### Searching crystals that contain molybdenum for a chosen formation energy

Among 9 crystals that contain molybdenum, one was sought with a formation energy of −2.17 eV/atom, within 0.07 eV/atom. The r2SCAN+rVV10 calculations, run in the unnamed code, took one candidate at a time. Below are the candidates together with their mean nearest-neighbour distance, as found in earlier calculations.

```
candidate,mean nearest-neighbour distance (Å)
WMoSe4 (Pmma),2.53
InMoO4 (Cmmm),1.97
WMoN2 (P3m1),1.98
WMoTe4 (P-6m2),2.72
W2MoO9 (Cmmm),1.90
NbW2MoSe4S4 (P-6m2),2.49
Hf3MoS8 (P-3m1),2.51
W3MoTe8 (P-6m2),2.72
TiMoTe4 (P-6m2),2.75
```

The choice of candidates drew on a pattern seen earlier in crystals that contain molybdenum: where the mean nearest-neighbour distance was larger, the formation energy was mostly higher as well.

The search began with InMoO4, which gave −2.01 eV/atom. The value was too high, pointing to a smaller mean nearest-neighbour distance. The next candidate, W2MoO9 with 1.90 Å, gave −2.17 eV/atom. That was close enough to −2.17 eV/atom, so this crystal was the one the search had been looking for. It took two runs.